## Biaxial strain in the (001) plane required for a given mean nearest-neighbour distance of ZrTiTa2Ir4Si4 (Pm)

Calculations with PBE in VASP 6.6.1 determine which biaxial strain in the (001) plane brings the mean nearest-neighbour distance of ZrTiTa2Ir4Si4 (Pm) to 2.498 Å, within 0.001 Å. The settings at which a run can be performed are -3, -2, -1 and 0 %, and no intermediate values are available.

The first run, at 0 %, gives 2.514 Å. The current value is too high. Since stretching a crystal usually moves its atoms apart, the next run moves to -2 %, which gives 2.497 Å. With this result inside the tolerance of the target, the search is complete.